Calculations with PBEsol in the unnamed plane-wave code were made to find at which share of Co replaced by Ni the volume per atom of Ti2CoW (P4/mmm) would come to 14.39 Å³, with a tolerance of 0.01 Å³. Only the settings 0, 33.3, 66.7 and 100 % were open to calculation.

The value obtained in the first run, at 0 %, was 14.14 Å³. A value that was too low came from the first run, which had used the outermost setting. This left settings on a single side, and the run with 33.3 % that came next gave 14.22 Å³. The change had been in the right direction but too small. A run further on, at 66.7 %, gave 14.30 Å³. The last step had gone the right way but not far enough, so the next run went further, to 100 %, and gave 14.39 Å³. This result met the target of 14.39 Å³ within the tolerance, which ended the search after four runs.